Using PBEsol in GPAW, we went through 12 films that contain strontium one candidate at a time, looking for one with a density of states near the Fermi level of 1.444 states/eV per atom, within 0.040 states/eV per atom. The mean nearest-neighbour distance of each candidate is known from earlier calculations and is listed below.

```
candidate        crystal structure                     film  mean nearest-neighbour distance (Å)
SrCaCdPt2(010)                Imm2                   11.7 Å                                2.772
Sr2Ca5(110)                      –  14 Å, Sr at the surface                                3.820
SrSnP(001)                       –   9 Å, Sn at the surface                                2.622
SrAl2Ga2(010)                 Imm2                    4.5 Å                                2.766
Sr2Mg(10-10)                     –  11 Å, Mg at the surface                                3.673
SrCo2As2(101)               I4/mmm                   11.1 Å                                2.428
SrPtGe3(100)                  I4mm                    4.5 Å                                2.647
SrRu2As2(100)               I4/mmm                    4.2 Å                                2.529
SrPd2Ge2(100)               I4/mmm                    8.7 Å                                2.608
Ba4Sr(100)                    I4/m                    5.4 Å                                4.271
Ba3Sr(110)                   Fm-3m                    6.8 Å                                4.040
Sr4Ca6N5(11-20)                  –   9 Å, Sr at the surface                                2.313
```

For films that contain strontium, earlier results indicate that the density of states near the Fermi level is mostly higher where the mean nearest-neighbour distance is larger. We rely on this when choosing candidates.

1. The search starts with Ba4Sr(100), which gives 1.883 states/eV per atom.
2. This is too high, so we turn to a crystal with a smaller mean nearest-neighbour distance: Sr2Ca5(110), whose mean nearest-neighbour distance is 3.820 Å. It gives 1.438 states/eV per atom.

That result lies within the tolerance, which makes this crystal the one sought. The search took two runs in total.